At which strain along [110] under uniaxial stress does the volume per atom of InP (zinc blende) reach 25.35 Å³, within 0.01 Å³? Calculations with PBEsol in VASP answer this. Calculations can be done at -1.5, -1, -0.5 and 0 % and at no other setting.

At 0 %, the first run gives 25.40 Å³. It is known that stretching a crystal usually gives it more volume. With the current value too high, the search continues at -0.5 %, which yields 25.34 Å³. This is within the tolerance, and the search ends.